Problem: at which strain along [11-20] under uniaxial stress does the band gap of MgTiO3 (R-3) reach 3.511 eV, within 0.006 eV? Calculations with PBEsol in VASP answer this. The setting must be one of -3, -2, -1 and 0 %, as no other runs are possible.

The first run, at 0 %, gives 3.590 eV. At the outermost setting the value was already too high. The remaining settings therefore all lie on one side, and -1 % comes next, giving 3.562 eV.

From the last two runs, a linear estimate gives about -2.8 %. Of the settings available, -3 % is nearest: 3.463 eV. Drawing a straight line through the last two results puts the target at about -2.0 %, so -2 % is run next and gives 3.514 eV. Since this lies within the tolerance of the target value, no further runs are needed.

Below is a summary of all runs, kept in the order in which they were performed.

| strain (%) | band gap (eV) |
|---|---|
| 0 | 3.590 |
| -1 | 3.562 |
| -3 | 3.463 |
| -2 | 3.514 |